The aim of this search is to find which of 11 crystals that contain cadmium has a density of 5.4 g/cm³, within 0.1 g/cm³. The density is calculated with r2SCAN in the unnamed code for one candidate at a time.

The known values of the mean atomic mass for the candidates are collected in the following table.

```
candidate           mean atomic mass (u)
Cd3HgSe4 (P3m1)                      107
MgCd3HgSe5 (Cm)                       96
Cd5PbS6 (C2/m)                        80
AlCdSbTe (R3m)                        97
CdHgTeS (R3m)                        118
CdCu2SiS4 (Pmn2_1)                    49
Zn2Cd3Te3S2 (R3m)                     91
Cd5Te2SeS2 (R3m)                      96
ZnCdTe2 (P3m1)                       108
CdCu2SiS4 (Aem2)                      49
SrCd2Si2 (P-3m1)                      74
```

Earlier results for crystals that contain cadmium indicate that a higher mean atomic mass mostly goes together with a higher density. The choice of candidates was based on this. The first calculation is made for CdHgTeS and gives 6.4 g/cm³. With the result too high, Zn2Cd3Te3S2 is chosen next for its lower mean atomic mass of 91 u. It gives 5.3 g/cm³. Since this lies within the tolerance, the crystal in question is the one sought, and the search stops after two runs.